**Locating the biaxial strain in the (0001) plane at which AlN (wurtzite) attains a prescribed effective hole mass**

Calculations with PBEsol+D3 in PySCF 2.15.1 are used to determine the biaxial strain in the (0001) plane at which AlN (wurtzite) attains an effective hole mass of 0.631 mₑ, to within 0.004 mₑ. Before these calculations were made, the structures had been relaxed with a different method, PBEsol. The search is confined to the settings -2, -1, 0, +1 and +2 %, since these are the only ones at which a run can be made.

The first run, at 0 %, gives 0.643 mₑ. Being too high, this calls for a change of setting, but its direction cannot be told from one run. A second run at -1 % gives 0.658 mₑ. Drawing a straight line through the last two points, one expects the target near +0.8 %. The run at +1 %, the nearest setting to this, yields 0.633 mₑ. With this value inside the tolerance, the search comes to an end.

All of these calculations are gathered in the table that follows, in the order in which they were performed.

\begin{tabular}{lr}
\hline
strain (\%) & hole mass (mₑ) \\
\hline
0 & 0.643 \\
-1 & 0.658 \\
1 & 0.633 \\
\hline
\end{tabular}